Which of 9 sheets that contain zirconium has an ionisation energy of 6.7 eV, within 0.1 eV? The ionisation energy is calculated with r2SCAN+D3(BJ) in GPAW, one candidate at a time. The table below lists the band gap of each candidate, taken from earlier calculations.

| candidate | form | band gap (eV) |
|---|---|---|
| ZrHf2Se2S4 | single layer | 1.239 |
| ZrSeS | single layer | 1.088 |
| ZrHf2TiSe8 | 2 layers | 0.461 |
| ZrSn2S6 | single layer | 1.357 |
| ZrSn3S8 | 2 layers | 1.101 |
| Zr2TiSe6 | single layer | 0.386 |
| ZrS2 | 4 layers | 1.346 |
| ZrHfS4 | 3 layers | 1.464 |
| ZrPbBr6 | 3 layers | 2.946 |

Within sheets that contain zirconium, the ionisation energy has mostly been higher where the band gap is larger, according to earlier results. This rule, limited to sheets that contain zirconium, steers the choice of candidates.

1. First calculated is ZrHf2Se2S4, and the result is 6.3 eV.
2. The value is too low. A larger band gap should help, so ZrHfS4 (1.464 eV) is next. Its result is 6.7 eV.

With this result the search is complete, and this is the crystal that was looked for.